Which of 9 crystals that contain aluminium has a formation energy of -0.5554 eV/atom, to within 0.0200 eV/atom? We calculate the formation energy with PBEsol in Quantum ESPRESSO 7.5, one candidate at a time.

The mean nearest-neighbour distance of each candidate is known from earlier calculations and is listed below.

| candidate | mean nearest-neighbour distance (Å) |
|---|---|
| Hf3Al2WC2 (P3m1) | 2.3699 |
| Al4Cd2S7O (R3m) | 2.2899 |
| AlGaIn2SbAs3 (Pm) | 2.5354 |
| AlMo2 (I4/mmm) | 2.6597 |
| AlCd2AgSe4 (I-42m) | 2.4863 |
| InAlN2 (C2/m) | 2.1276 |
| InAlN2 (Pmc2_1) | 1.9575 |
| Al4P3N (P-43m) | 2.1212 |
| TiAl2Ni (Pmn2_1) | 2.5870 |

Earlier results for crystals that contain aluminium show that those with a larger mean nearest-neighbour distance mostly have a higher formation energy. We use this to guide the choice. The search opens with AlMo2. Its formation energy is -0.1472 eV/atom. Too high, then, and so the next candidate should have a smaller mean nearest-neighbour distance. We take Hf3Al2WC2 (2.3699 Å) and find -0.5825 eV/atom. We fall short of the target, so the next candidate is AlCd2AgSe4, with a larger mean nearest-neighbour distance of 2.4863 Å. Its result is -0.5631 eV/atom. This is the crystal we were looking for, and the search ends here after three runs.